At which biaxial strain in the (110) plane does the strain normal to the plane of RbCl (CsCl type) reach 1.8 %, within 0.2 %? This question is answered by calculations with rSCAN in GPAW 26.7.0. The setup permits calculations at -2.4, -1.2, +1.2 and +2.4 %, and no other values can be chosen.

We begin at -1.2 % and obtain 0.9 %.

Because the current value is too low and a crystal that is stretched in a plane usually gets thinner across it, the setting is moved accordingly. The run at -2.4 % gives 1.7 %. This agrees with the target of 1.8 % within the tolerance, which concludes the search after two runs.